We search 10 crystals of two elements for a volume per atom of 16.4 Å³, within 0.3 Å³, calculating one candidate at a time with PBE in VASP.

The mean atomic mass of each candidate is already known and listed below.

| candidate | mean atomic mass (u) |
|---|---|
| Sb3O (I4/mmm) | 95.32 |
| Si2O (Ima2) | 24.06 |
| TiO3 (P6_3/mmc) | 23.97 |
| SnSe5 (P-6m2) | 85.59 |
| MgS (C2/m) | 28.18 |
| TlH2 (I4/mmm) | 68.80 |
| RbBr (rock salt) | 82.69 |
| WSi4 (P3m1) | 59.24 |
| SnH (P4/nmm) | 59.86 |
| GeCl2 (fluorite) | 47.84 |

Earlier results for crystals of two elements show that those with a higher mean atomic mass mostly have a larger volume per atom. This guides the choice among the candidates. We begin with SnSe5. Its volume per atom comes out as 24.4 Å³. The last value is too high. A lower mean atomic mass points to SnH, at 59.86 u, which gives 16.4 Å³. This result lies within the tolerance, which identifies the crystal being searched for.